## A set band gap sought among crystals that contain cadmium

The question was which of 14 crystals that contain cadmium came to a band gap of 1.40 eV, within 0.10 eV. Candidates were calculated one after the other with vdW-DF-cx in SIESTA 5.4.2. Listed below is the mean atomic mass of each candidate, known in advance.

```
candidate	structure	mean atomic mass (u)
AlCdSbSe	R3m	85
Zr10AlCd6Sn	P-31m	96
Cd8SeS7	P2/m	75
Mg5CdSe6	P3m1	59
CdAgHCO3	P-6m2	40
Ca3CdF8	Pm-3m	32
HfCd2SnO6	C2/m	62
ZnCdSnO4	Pmma	51
MgSc6CdC2	Fm-3m	43
Zn2Cd3Sn3O8	P4mm	60
Cd4P6ICl	C2	66
ZnAl4CdO8	F-43m	30
Mg3Zn2CdO6	Pm	34
CdZnS2	Cm	60
```

Previous results for crystals that contain cadmium had shown that the band gap was mostly smaller where the mean atomic mass was higher. This was used to pick candidates. Run 1 was on Zn2Cd3Sn3O8. The band gap came to 0.00 eV. The last result was below the target. Next was CdAgHCO3, chosen for its lower mean atomic mass of 40 u, and it gave 1.63 eV. Fitting a straight line to the last two results pointed to a mean atomic mass of about 43 u. Next was MgSc6CdC2, with 43 u, the nearest available. Result: 0.00 eV. Stopped the search after three runs. The results and the search rule placed the mean atomic mass of the wanted crystal between 40 u and 43 u. No remaining candidate had a mean atomic mass in that range. The closest was CdAgHCO3, with 1.63 eV.